The question here is which pressure gives Au (fcc) a Drude plasma energy of 9.129 eV, within 0.009 eV. We calculate the Drude plasma energy with PBEsol, using VASP 6.6.1. The calculations are possible at 0, 2, 4 and 8 GPa and at no other setting.

We start at 0 GPa and obtain 8.944 eV. I start at one end of the range, and the result falls short. This leaves settings on one side only. With 4 GPa, the value becomes 9.046 eV.

The last two runs suggest, by a straight line, that the target lies at about 7.3 GPa. We therefore run at 8 GPa, the closest available choice, and get 9.128 eV. The result falls within the tolerance, so no further run is needed.